## Finding the pressure that gives Ge8Se5S3 (C2/m) a chosen lattice parameter c

For Ge8Se5S3 (C2/m), the lattice parameter c should reach 6.7277 Å, within 0.0030 Å. The pressure needed is found with r2SCAN in VASP 6.6.1. Calculations are available only at 0, 0.5, 1 and 1.5 GPa.

A first run at 0 GPa yields 6.7810 Å. The value so far is too high. Since pressure usually shortens the lattice parameters, the next setting is 1 GPa, which gives 6.7440 Å.

By a straight line through the last two points the target lies at about 1.44 GPa. The run at 1.5 GPa, nearest to it, gives 6.7286 Å. This meets the target: at 1.5 GPa the value is 6.7286 Å, found after three runs.